### Matching a target mean nearest-neighbour distance within crystals that contain zinc

Looking among 10 crystals that contain zinc for a mean nearest-neighbour distance of 2.84 Å within 0.03 Å. Mean nearest-neighbour distance is calculated for one candidate at a time, with PBE in the unnamed plane-wave code.

The candidates, with mean atomic mass as already known:

```
candidate           mean atomic mass (u)
Zn3CdTe2Se2 (Cmm2)                  90.2
Zn2SnO4 (spinel)                    44.8
ZnAlTlO4 (R3m)                      51.5
HfZn2Ge (P4/mmm)                    95.5
Li2Zn2GaSb (Pm)                     56.0
Zn5CdO6 (Cm)                        44.6
HfZn2SnO6 (R3)                      52.4
ZnPt3O4 (Pm-3n)                     89.3
ZnPtSn8 (C222)                     121.0
ZnRuBiP (R3m)                      101.6
```

The choice is guided by earlier results for crystals that contain zinc: where the mean atomic mass is higher, the mean nearest-neighbour distance is mostly larger. Run 1 is ZnRuBiP, with mean nearest-neighbour distance at 2.53 Å. That is too low, so the next candidate has a higher mean atomic mass: ZnPtSn8, with 121.0 u. It gives 2.84 Å. That meets the target. The search ends with this crystal after two runs.